We looked for the pressure that brings the mean nearest-neighbour distance of ScAlO3 (C2/c) to 1.8989 Å, with a tolerance of 0.0020 Å, using rigid-ion Morse in LAMMPS. Our choice was restricted to the settings we could actually run, which were 0, 4, 8 and 12 GPa.

The run at 4 GPa comes out at 1.9100 Å. Since pressure usually brings the atoms closer together and our value was too high, it made sense to try 8 GPa next. That run gave 1.8998 Å. This meets the target of 1.8989 Å within the tolerance, which ends the search.